# A wanted band gap for Al3Ga2InN6 (P3m1), reached by changing the biaxial strain in the (0001) plane

This search looks for the biaxial strain in the (0001) plane that gives Al3Ga2InN6 (P3m1) a band gap of 1.237 eV, within 0.008 eV. All runs use MS2 in GPAW 26.7.0. Geometry relaxation was done separately, using PBEsol. Calculations can be done for -2.25, -1.5, -0.75 and 0 % and for no other settings.

Starting point: 0 %. Result: 1.261 eV. An extreme setting was used for the first run. The value it gave was too high. The search can only move one way from there. -0.75 % came next. It gave 1.219 eV. The target of 1.237 eV is not met by any setting. It lies between the results for -0.75 % and 0 %. Both miss the tolerance. -0.75 % gives the closest value, 1.219 eV. Interpolation suggests about -0.43 %.